This search determines which of 12 crystals that contain barium reaches a volume per atom of 23.900 Å³ within 1.000 Å³. The volume per atom is obtained with PET-OMAD-S in UPET 0.3.1, for one candidate per run.

Candidates and their known mean atomic mass:

| candidate | structure | mean atomic mass (u) |
|---|---|---|
| BaTiO3 | cubic perovskite | 47 |
| BaCO3 | Pnma | 39 |
| KBa | CsCl type | 88 |
| Ba3Ge2Pb7 | C2/m | 167 |
| Ba2YBiO6 | Fm-3m | 67 |
| BaTe3 | P-42_1m | 130 |
| Ba2TiSnO6 | P4mm | 54 |
| Ba3SbN | P6_3/mmc | 110 |
| BaSiGe | R3m | 79 |
| BaSn2AsP | P4mm | 96 |
| Ba2ScTaS6 | R-3 | 69 |
| Ba2CuTe3 | P-6 | 120 |

Earlier results for crystals that contain barium show that those with a higher mean atomic mass mostly have a larger volume per atom. This guides the choice of candidates. Run 1, BaTe3: 33.109 Å³. The value is too high. Ba3SbN, with its lower mean atomic mass of 110 u, is calculated next and yields 32.239 Å³. Above target. Selecting a lower mean atomic mass: BaSn2AsP, mean atomic mass 96 u, result 33.286 Å³. The value for BaSn2AsP deviates from the trend expected from its mean atomic mass. Factors other than mean atomic mass evidently contribute. The search goes on. Since the value exceeds the target, the search moves to a lower mean atomic mass. BaSiGe, at 79 u, gives 27.500 Å³. To lower the result, Ba2YBiO6 is chosen, whose mean atomic mass is lower (67 u). Its value is 15.735 Å³. Joining the last two results by a straight line gives a mean atomic mass of about 75 u for the target. The closest candidate left is Ba2ScTaS6, at 69 u, which yields 23.241 Å³. This crystal meets the criterion, which concludes the search.